Target: a mean nearest-neighbour distance of 2.7192 Å for InFeAgPd (F-43m), within 0.0020 Å. The setting varied is pressure, and each run uses PBEsol in Quantum ESPRESSO. Only the following settings can be calculated: 0, 2, 4 and 8 GPa.

First run: 2.7430 Å at 0 GPa. Because pressure usually brings the atoms closer together, a value that is too high points towards 2 GPa. That setting yields 2.7303 Å.

By a linear estimate the target lies at about 3.7 GPa. The nearest setting is 4 GPa, and it returns 2.7184 Å. The result is close enough to the target, and no further runs are needed.